Adjustment of strain along [010] under uniaxial stress to meet a transverse strain specification for Ti3MoN2 (Imm2)

To find the strain along [010] under uniaxial stress that brings the transverse strain of Ti3MoN2 (Imm2) to 0.343 % (within 0.040 %), a series of r2SCAN calculations was run in VASP 6.6.1. Only the following settings can be checked: -1.5, -0.75, +0.75 and +1.5 %.

Run 1 was made at +1.5 % and gave -0.398 %. Current result: too low. It is known that a crystal that is stretched in one direction usually shrinks across it. That points to -0.75 %, which gives 0.164 %. From the last two points, a linear estimate places the target at about -1.47 %. The run at -1.5 %, the closest setting, returns 0.349 %. Since this is within tolerance, the search ends after three runs.